Using rVV10 in VASP, the biaxial strain in the (111) plane was adjusted from run to run to bring the volume per atom of TaC (rock salt) to 11.27 Å³, within 0.03 Å³. The available settings are limited to -3.6, -2.4, -1.2 and 0 %.

The first run, at 0 %, gives 11.47 Å³. The value so far is too high. Since stretching a crystal usually gives it more volume, the next run used -2.4 %, which gave 11.12 Å³. From a linear estimate the target should lie at roughly -1.4 %. The run is made at -1.2 %, the closest available setting, and returns 11.29 Å³. As this is close enough to the target of 11.27 Å³, no further runs were needed.